# Searching films with (100) faces for a crystal of given ionisation energy

Among 16 films with (100) faces, find one with an ionisation energy of 4.5 eV (tolerance 0.1 eV). Calculations: LDA in VASP, one candidate per run. All structures had been relaxed with HSE06 before these runs. The band gap of every candidate is already known from previous calculations:

\begin{tabular}{lrrr}
\hline
candidate & crystal structure & film & band gap (eV) \\
\hline
TeO2(100) & P4\_12\_12 & 7.3 Å & 3.038 \\
Ag3AsS4(100) & Pmn2\_1 & 7.7 Å & 1.443 \\
Ag2SnSeS2(100) & Cmc2\_1 & 18.3 Å & 0.532 \\
SrO2(100) & Cmcm & 12.9 Å & 2.356 \\
AlCu2BS4(100) & I-4 & 7.6 Å & 1.153 \\
HfO2(100) & P2\_1/c & 5.0 Å & 3.564 \\
Zn4BeTe2Se3(100) & Imm2 & 8.1 Å & 1.555 \\
Mg2AlAgS4(100) & I-42m & 14.2 Å & 1.345 \\
Zn3Hg2Se5(100) & Imm2 & 8.2 Å & 1.081 \\
LaZnPO(100) & P4/nmm & 12.0 Å & 1.035 \\
SrS3(100) & Aea2 & 16.9 Å & 0.988 \\
Ag2SiSe3(100) & Cmc2\_1 & 18.0 Å & 0.848 \\
SrAlGaSe4(100) & P4/nbm & 11.5 Å & 1.980 \\
Al2AsP(100) & Pmn2\_1 & 5.9 Å & 1.138 \\
Sr2ZnCu2S2O2(100) & I4/mmm & 7.9 Å & 0.612 \\
ZnGeO3(100) & Pnma & 10.1 Å & 1.649 \\
\hline
\end{tabular}

The choice uses a trend from earlier results for films with (100) faces: where the band gap is larger, the ionisation energy is mostly higher too. I started with Mg2AlAgS4(100). Its ionisation energy comes out as 6.4 eV. Above the target. A smaller band gap is tried with Sr2ZnCu2S2O2(100) (0.612 eV), which gives 4.5 eV. So this one matches 4.5 eV, and the search ends here.